This section reports on a search for the share of Zr replaced by Ti at which ZrO2 (P4_2/nmc) attains a lattice parameter a of 3.4724 Å, with a tolerance of 0.0100 Å. All runs use PBEsol in VASP. It should be noted that results can be obtained only at 0, 25, 50, 75 and 100 %.

The initial run was made at 0 % and produced 3.5869 Å. The first run used the setting at one end of the range, and its value came out too high. That leaves only the settings on one side, so 25 % is tried next. It gives 3.5534 Å. A linear estimate from the last two results places the target at about 85 %. The run was made at 75 %, the closest setting available, and yielded 3.4251 Å. On a straight-line estimate through the last two results, the target lies at about 57 %. The next run was therefore made at 50 %, the nearest possible setting, and gave 3.4998 Å. Although the target of 3.4724 Å lies between the results of the neighbouring settings 50 % and 75 %, neither result is within the tolerance, and the search concludes here. The closest is 50 %, with 3.4998 Å. A linear estimate between the two results puts the target near 59 %.

The following table records each of these runs in the sequence in which it was performed.

<table>
<tr><th>share replaced (%)</th><th>a (Å)</th></tr>
<tr><td>0</td><td>3.5869</td></tr>
<tr><td>25</td><td>3.5534</td></tr>
<tr><td>75</td><td>3.4251</td></tr>
<tr><td>50</td><td>3.4998</td></tr>
</table>